Question: at which pressure does the density of states near the Fermi level of In4Ni7Au (P-6m2) come to 0.594 states/eV per atom, within 0.004 states/eV per atom? I answer it with PBEsol calculations in Quantum ESPRESSO. Only 0, 4, 8, 12 and 16 GPa can be computed, so I stay with those.

The first run, at 12 GPa, gives 0.614 states/eV per atom. The value is too high, and one run gives no direction. Second run at 8 GPa: 0.633 states/eV per atom. The last two points, joined by a straight line, put the target near 16.2 GPa. Closest available: 16 GPa. It gives 0.596 states/eV per atom. That is within the tolerance, so I stop here.